The question here is which of the 12 crystals of three elements comes to a transverse speed of sound of 2.495 km/s, to within 0.090 km/s. Calculations are done one candidate at a time, with PBEsol in the unnamed code. The table below lists the mean nearest-neighbour distance of each candidate, taken from earlier calculations.

```
candidate	structure	mean nearest-neighbour distance (Å)
Y3AlN4	R-3m	2.320
AlMoC2	P-6m2	2.010
Fe6Si2B	P-62m	2.233
MgTi2O4	spinel	1.974
Al4SnO8	C2/m	1.827
TiTaAg2	P-6m2	2.816
Hf3Si3N8	P-6	1.827
SnPb6Te7	R-3m	3.205
Zn5Te4Se	R3m	2.568
TaCo2Ir	P4/mmm	2.612
CrPdPt3	Cm	2.693
TaGaN2	P3m1	1.980
```

For crystals of three elements, earlier results link a larger mean nearest-neighbour distance to a lower transverse speed of sound in most cases, so candidates were chosen with this in mind. Starting with TiTaAg2, the calculated transverse speed of sound is 2.032 km/s. As the result falls short of the target, the next candidate has a smaller mean nearest-neighbour distance. TaCo2Ir (2.612 Å) yields 3.219 km/s. Taking the last two results as points on a straight line places the target at a mean nearest-neighbour distance near 2.736 Å. With 2.693 Å, CrPdPt3 is the nearest remaining candidate. It gives 2.437 km/s. This crystal meets the target within the tolerance, and the search finished after three runs.